## A search of crystals that contain indium for a given mean nearest-neighbour distance

Task: find which of 12 crystals that contain indium has a mean nearest-neighbour distance of 2.52 Å, within 0.04 Å. Mean nearest-neighbour distance is calculated one candidate at a time with r2SCAN in the unnamed code.

The table gives the known mean atomic mass of every candidate.

```
candidate            mean atomic mass (u)
Al2GaInN4 (Pm)                         37
In4CoPd (P4/mmm)                      104
InBiO3 (R3c)                           74
ScInSiGeO7 (P1)                        34
Ga3InP4 (Pm-3m)                        56
Mg3ZnIn2 (P-62m)                       61
LaInAg2Se2O2 (P4mm)                    82
AlInO3 (R3c)                           38
Sc4AlGa2InN8 (P2/m)                    36
Ga3In3SbAs5 (Cm)                       87
AlGaIn4N6 (P3m1)                       53
In2SbP (R-3m)                          96
```

For crystals that contain indium, earlier results link a higher mean atomic mass to a larger mean nearest-neighbour distance in most cases. This trend guides which candidate comes next. In2SbP is calculated first and gives 2.83 Å. To bring the value down, InBiO3 (mean atomic mass 74 u, so lower) is tried: 2.15 Å. From a straight line through the last two points, the target lies at a mean atomic mass of roughly 86 u. Ga3In3SbAs5, with 87 u, comes closest and gives 2.52 Å. Search complete: Ga3In3SbAs5, with 2.52 Å, after three runs.